On the dependence of the volume per atom of Fe2Ni3Pd3 (Pm) on biaxial strain in the (001) plane

For Fe2Ni3Pd3 (Pm), we seek the biaxial strain in the (001) plane that brings the volume per atom to 12.84 Å³, allowing a deviation of 0.02 Å³. The values come from LAMMPS calculations with EAM. Calculations are available at -1.5, -0.75, 0, +0.75 and +1.5 % and at no other settings.

A first calculation is made at -1.5 % and returns 12.57 Å³.

With the current result too low, the next step follows from the fact that stretching a crystal usually gives it more volume. That step is 0 %, and its value is 12.74 Å³.

A linear estimate from the last two results puts the target near +0.88 %. The closest setting that can be used is +0.75 %, where the result is 12.85 Å³.

This lies within the tolerance of the target, and the search ends after three runs.

In the table below, the runs are listed once more, in the order in which they were performed.

| strain (%) | volume per atom (Å³) |
|---|---|
| -1.5 | 12.57 |
| 0 | 12.74 |
| 0.75 | 12.85 |